Searching among crystals of four elements for a prescribed density

There are 12 crystals of four elements to choose from, and the aim is a density of 14.50 g/cm³, within 0.30 g/cm³. Each candidate's density is computed separately at the PBEsol level in VASP 6.6.1.

The candidates, together with their mean atomic mass, already known, are set out below.

```
candidate    structure  mean atomic mass (u)
Sc3Al2InN6          C2                  32.3
ScZrHf2N          Cmcm                 101.4
Mg2CdHgTe4          Cm                 109.0
Ag2Pt2WMo3        Pmm2                 134.7
Zr2GaAuO6         Pmm2                  54.5
Hf3V3Al6C10      P-3m1                  44.1
Cs2TlAgCl6      P4/mmm                  79.1
CaZnSeS            R3m                  54.1
InAg7AuSb           Pm                 118.9
Fe4CoNi2Pt      P4/mmm                  74.3
MnFe3Co4P4          Pm                  48.5
YTiAl2O6           R32                  28.7
```

Among crystals of four elements, a higher mean atomic mass has generally gone together with a higher density in earlier results. The search makes use of this.

We begin with MnFe3Co4P4, which gives 7.63 g/cm³.

The value lies below the target, and InAg7AuSb, whose mean atomic mass of 118.9 u is higher, is tried next. The result is 10.55 g/cm³.

This is too low, so a crystal with a higher mean atomic mass is taken next: Ag2Pt2WMo3, whose mean atomic mass is 134.7 u. It gives 14.64 g/cm³.

The result agrees with the target of 14.50 g/cm³ to within the tolerance, so this crystal is the one required.